### Screening crystals that contain niobium by formation energy

Using r2SCAN in VASP 6.6.1, we calculate the formation energy of 12 crystals that contain niobium one after another until one reaches -1.35 eV/atom within 0.10 eV/atom. Earlier calculations report the mean nearest-neighbour distance of all candidates, and the table below summarises these values.

| candidate | structure | mean nearest-neighbour distance (Å) |
|---|---|---|
| TaNbGe2 | P-6m2 | 2.548 |
| ScNbH2 | Pmmm | 1.952 |
| TaNb2VO10 | Amm2 | 1.811 |
| NbWSiC | R3m | 2.270 |
| ZrNbC | P3m1 | 2.238 |
| YNbCoAu | Amm2 | 2.655 |
| BaSrTiNbO6 | F-43m | 2.169 |
| KNaTaNbO6 | F-43m | 2.150 |
| NaNb2AgO6 | R3 | 1.995 |
| TiTaNbCN2 | P1 | 2.089 |
| ZrNb5CN5 | P3m1 | 2.204 |
| ZrHfNb2O8 | C222 | 2.044 |

We rely on earlier results for crystals that contain niobium, in which a larger mean nearest-neighbour distance mostly accompanies a higher formation energy, to select among the candidates.

1. We start with NaNb2AgO6, whose formation energy comes out at -2.46 eV/atom.
2. The value falls short of the target, and we choose ZrNb5CN5, whose mean nearest-neighbour distance is larger at 2.204 Å. It gives -1.29 eV/atom.

With this result, the search finds the crystal that matches the target of -1.35 eV/atom.